Search over pressure for a target lattice parameter c of Ga4InAs5 (R3m)

For Ga4InAs5 (R3m), the question is which pressure gives a lattice parameter c of 49.05 Å within 0.09 Å. Each run is a PET-OMat-S calculation in UPET. The entries for this crystal cover 0, 2, 4 and 8 GPa and no other settings.

The first run, at 0 GPa, gives 50.72 Å. The last result is too high. As pressure usually shortens the lattice parameters, the next candidate is 2 GPa, whose run gives 50.20 Å. A straight line through the last two runs reaches the target at about 6.4 GPa. The nearest available setting, 8 GPa, gives 49.01 Å. This is within the tolerance of the target, and the search ends after three runs.